The task is to find the share of Pb replaced by Sn that brings the Poisson's ratio of PbF2 (fluorite) to 0.354, within 0.002. Each run is a calculation with PET-MAD-S 1.6 in UPET 0.3.1. The calculations are limited to the settings 0, 25, 50, 75 and 100 %.

A first calculation at 25 % yields 0.357.
The value exceeds the target. We do not yet know the direction of change, so a second run is made at 50 %. The result is 0.367.
The last step went the wrong way. We therefore try 0 %, on the other side. This gives 0.348.
The settings 0 % and 25 % are neighbours. The target 0.354 lies between their results. Neither result is within the tolerance, however. The closer of the two is 25 %, with 0.357. A straight line between the two results reaches the target at about 17 %.

The next table summarizes the runs described so far. They are listed in the order in which they were carried out.

```
share replaced (%),Poisson's ratio
25,0.357
50,0.367
0,0.348
```